We search among 10 films that contain calcium for a crystal with an ionisation energy of 7.6 eV, within 0.2 eV. We calculate the ionisation energy for one candidate at a time with PBE in CP2K.

Earlier calculations provide the band gap of each candidate, listed in the following table.

```
candidate,crystal structure,film,band gap (eV)
Sr2Ca2H7F(010),–,"14 Å, F at the surface",3.1
Ca2HF3(010),–,"8 Å, H at the surface",3.3
CaClF(111),–,"8 Å, F at the surface",4.6
Ca2HN(11-20),P-3m1,5.3 Å,0.8
CaCl2(111),–,"8 Å, Cl at the surface",5.1
Sr2Ca3Br10(001),–,"11 Å, Sr at the surface",4.0
CaTa2O6(100),P4_2/mnm,7.4 Å,3.3
Ca3Sn2Br10(001),–,"11 Å, Sn at the surface",2.8
CaPbO2(100),Pmma,4.9 Å,2.1
CaF2(111),fluorite,12.6 Å,6.7
```

For films that contain calcium, a larger band gap mostly goes with a higher ionisation energy in earlier results. We use this trend to choose the next candidate. The search begins with CaF2(111), which yields 8.0 eV. The value exceeds the target. We therefore choose CaCl2(111), whose band gap is smaller at 5.1 eV, and obtain 7.5 eV. This crystal fulfils the criterion, which concludes the search.